This section determines the biaxial strain in the (001) plane at which Zn2BeHgTe4 (Pm) has a band gap of 0.67 eV, to within 0.02 eV, using PBEsol calculations in VASP. Only a fixed set of settings could be run, namely 0, +1.5, +3 and +4.5 %.

The first run, at +1.5 %, gave 0.78 eV. Too high a value and no indication of direction led to a second run, at +4.5 %, which yielded 0.51 eV. From a straight line through the previous two runs, I estimated about +2.7 %. The nearest setting available was +3 %, where the value came out as 0.66 eV. This falls within the tolerance, and the search was complete.